Among 12 crystals of space group P2_1/c, we look for one with a band gap of 1.61 eV, within 0.20 eV. We calculate candidates one by one with HSE06@PBE in GPAW. All structures here are relaxed beforehand with r2SCAN.

Our starting point is the mean atomic mass of each candidate, listed below.

| candidate | mean atomic mass (u) |
|---|---|
| NaTeHO4 | 30.80 |
| Pb2O3 | 92.48 |
| IrAs2 | 114.02 |
| Sn2O3 | 57.08 |
| ZrSnO4 | 45.66 |
| K2SnI6 | 106.48 |
| NaSb | 72.38 |
| ZrGeO4 | 37.98 |
| NaHSO4 | 17.15 |
| Ge2O3 | 38.65 |
| BaZrAl2O6 | 37.85 |
| NaHSeO4 | 23.85 |

The choice follows a trend seen in earlier results for crystals of space group P2_1/c. Those with a higher mean atomic mass mostly have a smaller band gap.

For NaHSO4, our first candidate, the band gap is 7.79 eV. That is too high, so we turn to a crystal with a higher mean atomic mass: K2SnI6, with 106.48 u. It gives 1.61 eV. This crystal meets the requirement, and we end the search.